Searching crystals that contain barium for a chosen basal-plane phonon-limited resistivity at 300 K

There are 14 crystals that contain barium to choose from, and the one wanted has a basal-plane phonon-limited resistivity at 300 K of 53.29 μΩ cm, to within 2.00 μΩ cm. Its basal-plane phonon-limited resistivity at 300 K is found by calculations with PBEsol in the unnamed code, done for one candidate after another. From previous calculations, the Drude plasma energy is known for all of the candidates. These values are collected in the table.

\begin{tabular}{lr}
\hline
candidate & Drude plasma energy (eV) \\
\hline
BaZnSi (P6\_3/mmc) & 2.29 \\
BaSi2 (CdI2 type) & 4.08 \\
BaCuSn3 (I4mm) & 4.61 \\
BaAu2 (P6/mmm) & 4.22 \\
BaMgGa (P4/nmm) & 2.99 \\
BaIn2AuGe (I4mm) & 4.29 \\
BaAuSi2Ge (I4mm) & 4.92 \\
BaRu2As2 (I4/mmm) & 3.02 \\
BaMgGa3 (I-4m2) & 3.98 \\
BaNiCu2 (R3m) & 4.63 \\
BaAl3Cu (I4mm) & 4.91 \\
BaSi2 (R-3m) & 2.78 \\
BaAlSi (P-6m2) & 3.44 \\
BaRh2P2 (I4/mmm) & 4.29 \\
\hline
\end{tabular}

Among crystals that contain barium, the basal-plane phonon-limited resistivity at 300 K has mostly been found to decrease as the Drude plasma energy becomes higher in earlier results, so this helped decide which candidate to try next. Starting with BaSi2 (CdI2 type), the basal-plane phonon-limited resistivity at 300 K comes out as 22.74 μΩ cm. The result lies below the target, so BaMgGa is tried next, as its Drude plasma energy is lower (2.99 eV). It gives 52.62 μΩ cm. This is within the tolerance of the target, so this crystal is the one that was looked for.